# Finding the strain along [010] under uniaxial stress at which YScIn2N4 (Fmmm) reaches a wanted volume per atom

This search targets a volume per atom of 13.811 Å³ (within 0.010 Å³) for YScIn2N4 (Fmmm), varying the strain along [010] under uniaxial stress. All runs use vdW-DF in SIESTA. Runs can be performed at -1.5, 0, +1.5 and +3 %, but not at any intermediate setting.

The first calculation, at 0 %, yields 13.711 Å³.

Because stretching a crystal usually gives it more volume, a value that is too low points toward +1.5 %. That run gives 13.807 Å³.

This lies within the tolerance, which completes the search.